Target density in crystals of space group P4mm: a candidate search

For 10 crystals of space group P4mm, the aim is to find one with a density of 3.761 g/cm³ (tolerance 0.100 g/cm³). The density was obtained one candidate at a time, using PBE in VASP 6.6.1. The mean atomic mass is already known for every candidate and is listed below.

```
candidate  mean atomic mass (u)
SiBi2Te5                  135.5
CsTiSi2                    59.2
Al2GaP2                    37.1
B2SbI3                     87.3
LiS3                       25.8
RuSiGe3                    69.4
LiRu3Os                   100.1
La2O3                      65.2
Sn2TeO3                    68.8
CaPtS3                     66.3
```

Since earlier results for crystals of space group P4mm show that a higher density is mostly found together with a higher mean atomic mass, the candidates were chosen accordingly.

A first calculation for LiRu3Os yields 9.927 g/cm³.

This is too high, so a crystal with a lower mean atomic mass is taken next: LiS3, with a mean atomic mass of 25.8 u. It gives 1.770 g/cm³.

From a straight line through the two most recent results, a mean atomic mass of about 43.9 u is expected to meet the target. Al2GaP2, with 37.1 u, is nearest among those left and yields 3.087 g/cm³.

Too low a value is obtained, so the search moves to a higher mean atomic mass. CsTiSi2, at 59.2 u, gives 3.814 g/cm³.

The search therefore stops here, since this is the crystal that was sought.